Search over the biaxial strain in the (0001) plane for a target volume per atom in CaGaSiH (P3m1)

Calculations with PBEsol (Quantum ESPRESSO 7.5) are used to find the biaxial strain in the (0001) plane that brings the volume per atom of CaGaSiH (P3m1) to 15.80 Å³, within 0.06 Å³. Calculations are available only at the following settings: -3, -1.5, 0, +1.5 and +3 %.

The first setting, 0 %, yields 16.41 Å³.

The result so far is too high. Given that stretching a crystal usually gives it more volume, −3 % is chosen next and yields 15.79 Å³. As this is within tolerance of the target value, no further runs are needed.